**The strain along [001] under uniaxial stress at which MgF2 (rutile) reaches a chosen uniaxial stress**

For MgF2 (rutile), the aim was to find the strain along [001] under uniaxial stress at which the uniaxial stress reaches -3.723 GPa, to within 0.300 GPa. The calculations were made with PET-MAD-S 1.6 in UPET. Runs are possible only at the following settings: -2, -1, +1 and +2 %.

The first run, at +2 %, gave 3.243 GPa. It is known that more stretching needs more tensile stress. As the value was too high, the next run used +1 %, and the result was 1.644 GPa.

The last two runs, joined by a straight line, suggest about -2.4 %. At -2 %, the nearest setting available, the result was -3.655 GPa. With this result the target is met within the tolerance, after three runs.